We want the pressure at which Al2SbP (P-4m2) has a band gap of 1.78 eV, within 0.01 eV. To find it, runs are made with PBE0@PBE in GPAW. The geometries were not relaxed with the method used here but beforehand with PBEsol. Runs are possible at 0, 1, 2 and 4 GPa and at no other settings.

At 4 GPa, the starting point, the result is 1.70 eV.

With the first run already at an end of the range and its value too low, there was just one direction left to go. Moving that way to 2 GPa gave 1.77 eV. This is within the tolerance of the target, and the search is complete.